Among 14 crystals of four elements, the aim is one with a Debye temperature of 396.48 K, within 20.00 K. Candidates are calculated one after another with PET-OMAD-S+D3(BJ) in UPET 0.3.1.

Below is the mean nearest-neighbour distance of each candidate, taken from earlier calculations.

| candidate | structure | mean nearest-neighbour distance (Å) |
|---|---|---|
| Al2Ga4P3N3 | C222 | 2.0332 |
| Ga4In4As3P5 | Amm2 | 2.4127 |
| Ti2Pt2SiGe | P-4m2 | 2.5127 |
| MgZn2CdTe4 | Pm | 2.6420 |
| Zr3HfSi4Se4 | I4mm | 2.6372 |
| AlGa3InN5 | Cm | 1.9834 |
| SrCaAsBr | P4/mmm | 2.9933 |
| Zn2SiSnN4 | Pc | 1.8491 |
| YSc2AlN4 | Cmmm | 2.1747 |
| Mg3ZnCd4S8 | Pm | 2.4109 |
| TiSiGeN4 | Pm | 1.7881 |
| MgBeHgS3 | P3m1 | 2.2549 |
| Mg4AsBr3Cl2 | P-62m | 2.5401 |
| Zn2CdHg2Te5 | Imm2 | 2.6943 |

In earlier results for crystals of four elements, the Debye temperature was mostly lower where the mean nearest-neighbour distance was larger. I took this as the guide for the search. The search begins with Zr3HfSi4Se4, whose Debye temperature is 439.18 K. Too high. I moved to a larger mean nearest-neighbour distance with Zn2CdHg2Te5 (2.6943 Å), which gives 158.01 K. The value is too low, so a smaller mean nearest-neighbour distance is needed. MgZn2CdTe4, at 2.6420 Å, gives 191.64 K. After three runs, I have stopped the search with nothing found. The results and the search rule put the mean nearest-neighbour distance of the wanted crystal between 2.6372 Å and 2.6420 Å, with 396.48 K as the aim, but no candidate left untried lies in that interval. The closest was Zr3HfSi4Se4, with 439.18 K.